## Locating a wanted minimum direct gap among crystals of space group C2/c

To find a minimum direct gap of 0.983 eV, within 0.100 eV, among 11 crystals of space group C2/c, we evaluate the candidates one at a time with LDA in SIESTA. Earlier calculations give the mean nearest-neighbour distance of each candidate, as the table below lists.

```
candidate  mean nearest-neighbour distance (Å)
Sc2InN3                                   2.20
YTaO4                                     1.95
MgGeO3                                    1.81
Ta2O5                                     1.89
V2O5                                      1.70
NaMgBO3                                   1.67
Sc2AlN3                                   2.11
Pb3TeSe2                                  3.05
LiMgBO3                                   1.60
Ca2In2O5                                  2.13
PdP2                                      2.25
```

The search draws on a trend among crystals of space group C2/c: in earlier results, those with a larger mean nearest-neighbour distance mostly show a smaller minimum direct gap.

The search starts with MgGeO3, whose minimum direct gap comes out at 2.674 eV.

Since the value is too high, the search moves to PdP2, whose mean nearest-neighbour distance is larger at 2.25 Å. Its result is 0.572 eV.

The last two results, joined by a straight line, reach the target at a mean nearest-neighbour distance of about 2.16 Å. Next comes Ca2In2O5, the closest left at 2.13 Å, which gives 1.042 eV.

The search therefore ends with this crystal, after three runs.